This search looks for a crystal among 11 crystals of space group Cmcm whose volume per atom comes to 11.4 Å³, to within 1.0 Å³. Each is calculated in turn with PBE in Quantum ESPRESSO. Candidates with their known mean atomic mass:

| candidate | mean atomic mass (u) |
|---|---|
| K4Sb3 | 75 |
| K4As3 | 54 |
| TiSi2 | 35 |
| SrLi2Nb2O7 | 33 |
| NaHg | 112 |
| K4P3 | 36 |
| NiB | 35 |
| BaPb | 172 |
| BaSi | 83 |
| SrIrO3 | 66 |
| MgHf2O5 | 58 |

Among crystals of space group Cmcm, earlier results link a higher mean atomic mass to a larger volume per atom in most cases. The search uses this to pick the next candidate. First candidate: K4As3. Volume per atom: 34.1 Å³. This is too high, so a crystal with a lower mean atomic mass comes next: SrLi2Nb2O7, whose mean atomic mass is 33 u. It gives 12.0 Å³. SrLi2Nb2O7 meets the target with 12.0 Å³, after two runs.